We search 10 crystals that contain sulfur for a mean nearest-neighbour distance of 2.504 Å, allowing 0.020 Å. The mean nearest-neighbour distance of each candidate is computed separately with r2SCAN in GPAW 26.7.0.

The mean atomic masses of the candidates, known in advance, are:

```
candidate            mean atomic mass (u)
Pb4Se3S (Pm-3m)                     137.2
Y3ScS4 (Pm-3m)                       55.0
Ba2MgWS6 (Fm-3m)                     67.5
Pb3TeSeS (P3m1)                     143.4
SnPbTeS (P4/mmm)                    121.4
Ge3TeSeS (P3m1)                      76.1
KAlTeS (Pmm2)                        56.4
Na3NbS4 (P-43m)                      36.3
ZnCd3Se2S2 (P3m1)                    78.1
Ga2AgAsSeS (C222_1)                  72.2
```

Candidates are chosen using a trend seen in earlier results for crystals that contain sulfur. Those with a higher mean atomic mass mostly show a larger mean nearest-neighbour distance.

First, SnPbTeS: the result is 3.086 Å. This is too high, so the next candidate has a lower mean atomic mass: Na3NbS4, with 36.3 u. It gives 2.485 Å. The result is close enough to 2.504 Å, and this crystal completes the search.